On the pressure required for a given lattice parameter a of Al2AsP (R3m)

Calculations with GFN1-xTB, performed in tblite, are used to determine the pressure at which Al2AsP (R3m) attains a lattice parameter a of 3.843 Å, to within 0.005 Å. The set of settings at which calculations were possible is limited to 0, 1.5, 3 and 6 GPa.

At 0 GPa, the initial run yields 3.932 Å.
Given that the present result is too high, and given that pressure usually shortens the lattice parameters, the appropriate next setting is 1.5 GPa. It gives 3.906 Å.
On a linear estimate from the last two points, the target should be reached at roughly 5.1 GPa. At 6 GPa, the nearest setting available, the calculation gives 3.840 Å.
With this result inside the tolerance, the search is complete after three runs.